Target for this search: a bulk modulus of 40 GPa, within 1 GPa, among 10 crystals that contain tungsten. The candidates are calculated one by one with rev-vdW-DF2 in VASP 6.6.1.

The formation energy of each candidate is known from earlier calculations and is listed below.

```
candidate,structure,formation energy (eV/atom)
WSnTe4,P-6m2,0.03
WSe2,R3m,-0.55
WMoTeS3,Pm,-0.76
WSnSe4,P-6m2,-0.21
WS2,Pa-3,-0.31
WMo3S8,P-6m2,-1.02
CrWSe4,P-6m2,-0.51
WTe2,P6_3/mmc,-0.05
WMoS4,P-6m2,-1.00
WTeS,P6_3mc,-0.45
```

Earlier results for crystals that contain tungsten show that those with a higher formation energy mostly have a lower bulk modulus. This trend guides the choice of candidates here.

The first calculation, for WTeS, yielded 53 GPa.

As the value is too high, the search moved to a higher formation energy, choosing WS2 (−0.31 eV/atom). The calculation gave 154 GPa.

The rule of thumb did not hold for WS2, whose result lies further from the target. The formation energy alone is not decisive, so the search proceeds. As the value is too high, the search moved to a higher formation energy, choosing WSnTe4 (0.03 eV/atom). The calculation gave 33 GPa.

A linear estimate from the last two results placed the target at a formation energy of about 0.01 eV/atom. The nearest candidate left was WTe2 (−0.05 eV/atom), which gave 40 GPa.

The result matches the target of 40 GPa, so this is the crystal that was looked for. The search took four runs.